A search was made for the strain along [010] under uniaxial stress that brought the mean nearest-neighbour distance of Si5Ge (C2/m) to 2.3327 Å, within 0.0010 Å, using calculations with LDA in GPAW 26.7.0. Only the settings -4.5, -3, -1.5 and 0 % were accessible to the calculations.

The initial setting was -4.5 %, for which 2.3151 Å was obtained.
The current value was too low, and because stretching a crystal usually moves its atoms apart, the search turned to the side this implied. At -3 % the result was 2.3233 Å.
From a linear estimate based on the last two runs, the target was expected at about -1.3 %. The next run, at -1.5 %, gave 2.3333 Å.
This value satisfied the tolerance set for the target, and the search finished after three runs in total.